For Zn2CuSnO4 (C2/m), the density should reach 5.925 g/cm³, give or take 0.010 g/cm³. The setting varied is the biaxial strain in the (001) plane, and each run uses PET-OMat-S in UPET. Runs are available only at the following settings: -1.5, -0.75, 0, +0.75 and +1.5 %.

Starting at 0 %, the calculation gives 5.872 g/cm³. So far the result is too low. It is known that stretching a crystal usually lowers its density, which points the search toward -1.5 %. That run gives 5.991 g/cm³. The last two runs, joined by a straight line, give an estimate of about -0.67 %. The next run therefore goes to -0.75 %, the nearest available setting, giving 5.931 g/cm³. That falls within the tolerance, which completes the search in three runs.